Using LDA in SIESTA, I look for the pressure at which the density of NaAs (P2_12_12_1) equals 3.870 g/cm³, within 0.020 g/cm³. Runs are available at 0, 1, 2, 3 and 4 GPa and at no other setting.

Starting at 0 GPa, I obtain 3.549 g/cm³. The value so far is too low. Since pressure raises the density, I know which side to search on, and I try 2 GPa next. It gives 3.775 g/cm³. The linear estimate from the last two runs is about 2.8 GPa. I use 3 GPa, the nearest available setting, which gives 3.872 g/cm³. This is within the tolerance of the target, so I stop here after three runs.